Question: at which biaxial strain in the (001) plane does the volume per atom of LiInO2 (I4_1/amd) reach 10.881 Å³, within 0.009 Å³? Answered with PET-OMAD-S calculations in UPET. The available settings are -1, 0, +1 and +2 %, and no runs can be made at other values.

Run 1 at 0 % yields 10.947 Å³. The value so far is too high. Since stretching a crystal usually gives it more volume, the next setting is -1 %, which gives 10.887 Å³. Within tolerance at -1 % (10.887 Å³). Total: two runs.